### Pressure as a means of setting the basal-plane lattice thermal conductivity at 300 K of CdAs2O6 (P-31m)

This page records a search for the pressure that brings the basal-plane lattice thermal conductivity at 300 K of CdAs2O6 (P-31m) to 13.0 W/(m K) (tolerance 0.2 W/(m K)), using PBEsol as implemented in Quantum ESPRESSO. Results can be obtained at 0, 1.5, 3 and 6 GPa, but not at intermediate or further settings.

The search begins at 3 GPa, where the result is 13.9 W/(m K).

The value is too high. To establish which way to move, a further run is made at 0 GPa, with the result 12.2 W/(m K).

According to a straight line through the last two values, the target should be met at roughly 1.4 GPa. The run at 1.5 GPa, the nearest setting available, gives 13.1 W/(m K).

This result is close enough to the target, within the stated tolerance, and the search ends at this point.